We searched 8 films with (010) faces that contain phosphorus for a net spin moment per atom of 1.191 μB (tolerance 0.030 μB), calculating one candidate after another with PBEsol in VASP.

From earlier calculations, the candidates have the following densities of states near the Fermi level:

```
candidate       crystal structure                    film  DOS within 0.2 eV of the Fermi level (states/eV per atom)
ScMnNi2P2(010)             Pmc2_1                   6.9 Å                                                       0.65
MnCoP(010)                   Pnma                   5.1 Å                                                       0.66
Mn2AsP(010)                Pmc2_1                   5.9 Å                                                       0.83
MnFeP2(010)                Pmn2_1                  15.5 Å                                                       0.76
NbMnP(010)                   Pnma                   7.1 Å                                                       0.91
Fe2Sb3P(010)                    –  13 Å, P at the surface                                                       0.59
Fe3B10P2(010)                   –   8 Å, P at the surface                                                       0.39
Mn2CoNiP2(010)             P2_1/m                   3.4 Å                                                       0.71
```

Earlier results for films with (010) faces that contain phosphorus suggest that the net spin moment per atom is mostly larger where the density of states near the Fermi level is higher, and the search uses this as a guide.

The first candidate is MnCoP(010), with a net spin moment per atom of 1.002 μB. Too low. A higher density of states near the Fermi level should help, so Mn2CoNiP2(010) (0.71 states/eV per atom) comes next, giving 1.191 μB. So this is the one, and the search is complete after two runs.